Finding the biaxial strain in the (10-10) plane at which Sb (R-3m) has the desired density

Calculations with PET-OMAD-S, run in UPET, are used to find the biaxial strain in the (10-10) plane that gives Sb (R-3m) a density of 6.64 g/cm³ within 0.02 g/cm³. Calculations are possible at -2, -1, 0, +1 and +2 % and at no other settings.

The initial run at -2 % gives a value of 6.98 g/cm³.

The value obtained is too high. Physically, stretching a crystal usually lowers its density. The search accordingly proceeds to -1 %, with a result of 6.89 g/cm³.

From a straight line through the last two points, about +1.8 % is expected to meet the target. The nearest setting is +2 %, and it gives 6.63 g/cm³.

This agrees with the target of 6.64 g/cm³ within the tolerance. The search stops.